**Screening crystals that contain lithium by shear modulus**

Which of these 9 crystals that contain lithium has a shear modulus of 6.23 GPa, within 1.00 GPa? I calculate the shear modulus one candidate at a time, with PBE in VASP. The volume per atom of every candidate is already known from earlier calculations. I list them here.

```
candidate,volume per atom (Å³)
CsLiBrCl (P4/nmm),32.3
LiCl (wurtzite),21.0
Li2CdSiTe4 (I-4),31.7
Li3Cu (Cu3Au type),15.3
LiMgPd2 (Heusler),14.8
Li2MgPbP2O8 (P-3),11.1
LiRuN (P6_3mc),12.7
LiAgS (half-Heusler),18.1
KLi2AgF4 (I-4),14.2
```

Among crystals that contain lithium, a larger volume per atom has mostly gone with a lower shear modulus in earlier results. This guides my choice.

1. LiCl comes first. It gives 9.02 GPa.
2. The result is above the target, so the next pick has a larger volume per atom. That is Li2CdSiTe4, with 31.7 Å³, and it gives 10.92 GPa.
3. Li2CdSiTe4 went the wrong way, contrary to the rule of thumb. The volume per atom does not decide everything. The search goes on. We need a lower value, so we choose CsLiBrCl with its larger volume per atom of 32.3 Å³. It gives 6.17 GPa.

So this is the one, and I stop here.